The task is to find the share of Zn replaced by Al at which ZnRh (CsCl type) has a longitudinal speed of sound of 6.516 km/s, allowing a deviation of 0.040 km/s. To do so, we perform calculations with PBEsol in VASP. In the present case, a calculation can be run at 0, 25, 50, 75 and 100 % only.

At 0 %, the calculated value is 5.417 km/s. With the first run at an end of the range and its result too low, the remaining candidates lie on one side. 25 % is run next and gives 5.746 km/s. A straight line through the last two results reaches the target at about 84 %. The nearest available setting is 75 %, which gives 6.402 km/s. The last step went in the right direction but not far enough, so we go further, to 100 %. This gives 6.585 km/s. The results for 75 % and 100 % bracket the target of 6.516 km/s, and there is no setting between them. Neither result lies within the tolerance. The best we can report is 100 %, which gives 6.585 km/s, together with a linear estimate of about 91 % for the setting that would meet the target.